The aim is a density of 5.19 g/cm³ for Ga2In2Se3S (P3m1), within 0.01 g/cm³, by changing the biaxial strain in the (0001) plane. Each setting was calculated with PBE+D3(BJ), using VASP. Since the calculations can only be done at -1.5, -1, -0.5 and 0 %, the question really comes down to which of these settings gets closest.

A first run at 0 % gives 5.08 g/cm³. The current result is too low, and stretching a crystal usually lowers its density. Putting those two together, the next setting to try was −1 %. It gave 5.15 g/cm³.

The last two points, joined by a straight line, hit the target at about −1.57 %. The nearest setting to that is −1.5 %, which comes out at 5.19 g/cm³. This is close enough to the target of 5.19 g/cm³, and the search ends after three runs.